**Screening crystals that contain phosphorus for a target longitudinal speed of sound**

I search 11 crystals that contain phosphorus for a longitudinal speed of sound of 6.31 km/s, within 0.10 km/s. Each candidate gets its own PET-OMat-S calculation in UPET. The mean atomic mass is known for all candidates, as listed below.

```
candidate	structure	mean atomic mass (u)
In2SbP	P3m1	95.6
Ga5InP6	Pmm2	54.1
TiVP2	Imm2	40.2
InB2AsP2	P3m1	45.6
In2SbP	R3m	95.6
Al2Ga3Sb3P2	Cm	69.0
GaIn4P5	Imm2	68.4
AlIn4SbAs5P	Cm	84.5
Al3As2P	I-4m2	43.6
Li5InP	P4/mmm	25.8
TaNb3As2P2	Cm	83.9
```

I let earlier results for crystals that contain phosphorus guide the choice. In those, the longitudinal speed of sound is mostly lower where the mean atomic mass is higher.

First comes AlIn4SbAs5P. Its longitudinal speed of sound is 3.66 km/s.

The value is too low. Next is TiVP2, with a lower mean atomic mass of 40.2 u, and it gives 7.38 km/s.

Going by a straight line through the last two results, the target lies near a mean atomic mass of 52.9 u. The closest remaining candidate is Ga5InP6, at 54.1 u, which gives 5.63 km/s.

A linear estimate places the target at a mean atomic mass near 48.7 u. Among the remaining crystals, InB2AsP2 with 45.6 u is closest. It gives 5.96 km/s.

The linear estimate from the last two results points to a mean atomic mass of about 36.6 u. Al3As2P is nearest among those left, with 43.6 u, and comes out at 6.32 km/s.

This lies within the tolerance, so the search ends with this crystal after five runs.